The effective hole mass of Li2La2Ti3O10 (I4/mmm) as a function of biaxial strain in the (110) plane

Using PBEsol in VASP, we look for the biaxial strain in the (110) plane at which Li2La2Ti3O10 (I4/mmm) reaches an effective hole mass of 1.55 mₑ, allowing a deviation of 0.01 mₑ. It is worth keeping in mind that the runs are limited to a fixed set of settings, namely -0.75, 0, +0.75 and +1.5 %.

A first calculation at 0 % yields 1.45 mₑ.

The result is too low, but from one point we cannot yet see the direction. A second run at +1.5 % gives 1.55 mₑ. This agrees with the target within the tolerance, which concludes the search.